I am looking for a crystal among 13 crystals that contain chlorine whose density is 2.826 g/cm³, give or take 0.100 g/cm³. Each candidate is calculated separately with PBE+D3(BJ) in GPAW 26.7.0.

The mean atomic mass of each candidate is known in advance, as listed here.

```
candidate   structure  mean atomic mass (u)
ZrTiBr3Cl3       P31m                    61
AgBiCl4          C2/m                    76
AlCuCl2F2        P4mm                    33
TiVCl6          P-31m                    39
ZrHfN2Cl2        C2/m                    61
CuAsPCl          P3m1                    51
HfCl4            C2/c                    64
AsPN2Cl4           Cm                    34
ZnCl2            Ibam                    45
NbWP2Cl2        P-6m2                    68
ZrHfCl6          P312                    60
GaCuCl4          Cmmm                    46
BiTeCl         P6_3mc                   124
```

Among crystals that contain chlorine, a higher mean atomic mass has mostly gone with a higher density in earlier results, so I chose the next candidate on that basis. The first candidate is HfCl4, with a density of 3.929 g/cm³. Above the target, so next comes ZnCl2, whose mean atomic mass is lower at 45 u. It gives 2.912 g/cm³. This crystal meets the criterion, so I stopped after two runs.